The search covers 8 films that contain arsenic. Target: an ionisation energy of 4.9 eV, within 0.1 eV. Each run is one r2SCAN+D4 calculation in VASP 6.6.1 for one candidate. The atomic positions and cells were first relaxed with PBE. Here is the band gap for each candidate, taken from earlier calculations.

| candidate | crystal structure | film | band gap (eV) |
|---|---|---|---|
| Al2AsP(110) | – | 8 Å, As at the surface | 1.5 |
| GaInAsP(11-20) | P3m1 | 8.3 Å | 1.7 |
| Ga3Sb2As(11-20) | P3m1 | 6.4 Å | 0.4 |
| Al5SbAsP3(100) | – | 8 Å, Sb at the surface | 1.5 |
| Ga2InSb2As(11-20) | P3m1 | 4.4 Å | 1.4 |
| Al4SbAs2P(11-20) | – | 8 Å, Sb at the surface | 1.2 |
| Al8BiSbAs4P2(11-20) | – | 8 Å, Bi at the surface | 1.2 |
| Al5As2P3(100) | – | 8 Å, As at the surface | 1.7 |

Earlier results for films that contain arsenic give a useful rule. A larger band gap mostly comes with a higher ionisation energy. So the band gap guides the choice.

The first candidate is Al5SbAsP3(100). Its ionisation energy comes out at 5.7 eV.

The result is above the target. Next: a crystal with a smaller band gap, namely Ga3Sb2As(11-20) (0.4 eV). Result: 4.9 eV.

That matches the target. The search stops here.